The aim is to find the shear strain between [1-100] and [0001] at which the mean nearest-neighbour distance of AlFeBi2O6 (R3) reaches 1.9759 Å, within 0.0010 Å. Calculations with PBEsol in VASP answer this. Only the settings 0, +2.25, +4.5 and +6.75 % were available for the runs.

The first run, at 0 %, gives 1.9963 Å.

Since the first setting lies at one end of the range, a result that is too high leaves only one side open. The search moves to +4.5 %. This run gives 1.9844 Å.

A straight line through the last two runs reaches the target at about +7.7 %. The nearest available setting is +6.75 %. It gives 1.9755 Å.

The tolerance is met, and the search stops after three runs.